**Search over biaxial strain in the (0001) plane for a target density of Li6TeO6 (R-3)**

At which biaxial strain in the (0001) plane does the density of Li6TeO6 (R-3) reach 3.28 g/cm³, within 0.01 g/cm³? PBE calculations in VASP answer this. The answer is limited to the computed settings, which are 0, +1.2, +2.4 and +3.6 %.

Starting at +3.6 %, the run gives 3.19 g/cm³. The value so far is too low. Since stretching a crystal usually lowers its density, the next run uses +2.4 %, which gives 3.24 g/cm³.

By linear estimate from the last two runs, the target lies near +1.4 %. The run at +1.2 %, the closest setting available, gives 3.28 g/cm³. The result lies within the tolerance, and the search stops here.